Using VASP with r2SCAN, we calculate the effective electron mass of 11 single layers one at a time, until one reaches 0.31 mₑ within 0.05 mₑ. Before these calculations, the crystal structures were relaxed with PBE. From earlier calculations, the minimum direct gap of every candidate is already known:

```
candidate,minimum direct gap (eV)
SnO,3.6
Sb2Te3,0.9
ZrTiPtS6,1.4
ZrHfTiS6,1.4
ZrTiSnS6,1.3
GePbO2,3.2
BiSbSe3,1.3
BaGeO2,2.7
ScCl3,4.4
HfSnSeS3,0.5
Sb2Se3,1.1
```

Among single layers, a larger minimum direct gap has mostly gone with a larger effective electron mass in earlier results, and the search uses this as a guide. For ZrTiPtS6, the first candidate, the result is 1.26 mₑ. Too high. Moving to a smaller minimum direct gap, we try HfSnSeS3 (0.5 eV) and get 0.32 mₑ. Here the search ends, since this is the crystal that was looked for.